## Tuning the minimum direct gap of CdSe (wurtzite) by shear strain between [11-20] and [0001]

This section finds, by PBEsol calculations in the unnamed code, the shear strain between [11-20] and [0001] at which the minimum direct gap of CdSe (wurtzite) comes within 0.005 eV of 0.520 eV. Calculations are available only at 0, +2.25, +4.5 and +6.75 %.

The first run, at 0 %, gives 0.539 eV. The value from the first run, taken at the outermost setting, was too high. This left one side of the range open, and +2.25 % was tried next, with the result 0.517 eV.

The deviation from the target 0.520 eV is within the tolerance, so the search stops here. Interpolation between the runs puts the exact value of 0.520 eV at about +1.94 %.